This search looks for the thickness of a film with (110) faces that brings the mean nearest-neighbour distance of HfTiSi2 (P2_1/m) to 2.5125 Å. A deviation of up to 0.0009 Å is accepted. All runs use PBE in the unnamed plane-wave code. Only the settings 6, 9, 12 and 15.1 Å were available for the runs.

The first run, at 9 Å, gives 2.5071 Å. This undershoots the target. To learn which way to move, we try 15.1 Å. The result is 2.5176 Å. The target lies between the results at 9 Å and 15.1 Å. The next run is at 12 Å, between them. It gives 2.5127 Å. The target is reached at 12 Å, with 2.5127 Å. In total, three runs were made.